Goal: find among 12 crystals that contain phosphorus one with a density of 3.70 g/cm³ within 0.10 g/cm³. Candidates are calculated one after another using MACE-MPA-0 in MACE 0.3.16. Each candidate's mean atomic mass is known in advance:

```
candidate   structure  mean atomic mass (u)
In2PCl         Pmn2_1                 74.02
Li2AgP       P6_3/mmc                 38.18
AlGa5P6          P3m1                 46.79
GaInBiP          P3m1                106.12
Al6As5P          P3m1                 47.29
SiGe2P4        P2_1/m                 42.46
NiP              Pbca                 44.83
AlGa3Sb2P2       Amm2                 67.70
RbSn2P3O12        R-3                 33.77
LaCdPO           R-3m                 74.57
In4Sb3P         P-43m                106.94
Mg2PbP2         P-4m2                 63.55
```

The search relies on earlier results for crystals that contain phosphorus. In these, the density is mostly higher where the mean atomic mass is higher.

The search starts with In2PCl, which gives 4.79 g/cm³.

That is too high. Next comes a crystal with a lower mean atomic mass: AlGa5P6, at 46.79 u. It gives 3.70 g/cm³.

This crystal fits. The search is complete after two runs.